The question is which pressure gives WBiI (P-6m2) a density of states near the Fermi level of 0.916 states/eV per atom, to within 0.005 states/eV per atom. I answered it with revPBE calculations in GPAW. The structures were relaxed with rev-vdW-DF2 beforehand. Runs are only available at 0, 1, 2 and 4 GPa.

Starting at 0 GPa: 0.960 states/eV per atom. The value from the first run, at the edge of the available settings, is too high. That leaves one direction only, and 2 GPa gives 0.907 states/eV per atom. The target lies between the results at 0 GPa and 2 GPa, so next is 1 GPa: 0.930 states/eV per atom. The target of 0.916 states/eV per atom lies between the results for 1 GPa and 2 GPa, which are adjacent settings, yet neither is within the tolerance. 2 GPa comes closest at 0.907 states/eV per atom. Linear interpolation puts the crossing near 1.6 GPa.